## Searching crystals of space group P-6m2 for a wanted bulk modulus

This entry records a search among 15 crystals of space group P-6m2 for a bulk modulus of 113 GPa, within 10 GPa. I run PBEsol in the unnamed plane-wave code for one candidate at a time.

The volume per atom of each candidate is known from earlier calculations:

| candidate | volume per atom (Å³) |
|---|---|
| BaAs | 34.8 |
| Nb6AlSiC4 | 13.0 |
| HfAlWC | 14.4 |
| W3MoN4 | 10.0 |
| Mn2CoIrGe2 | 12.8 |
| ZrTaN2 | 11.0 |
| InPd2Sb | 19.8 |
| Na2LiCuS2 | 17.4 |
| NbW2CN2 | 10.3 |
| TiGa2Ag | 16.0 |
| NbCo6W | 11.3 |
| ZrNi6Si4 | 11.9 |
| ZrNb3N4 | 10.7 |
| Ga2AgAuO4 | 11.9 |
| In2Ni3Sn | 16.8 |

Earlier results for crystals of space group P-6m2 show that those with a larger volume per atom mostly have a lower bulk modulus. I use this to guide the choice.

My first calculation is for Nb6AlSiC4. The result is 229 GPa.

To bring the value down I go to a larger volume per atom: InPd2Sb at 19.8 Å³ gives 120 GPa.

I stopped here, since this crystal fits the target of 113 GPa.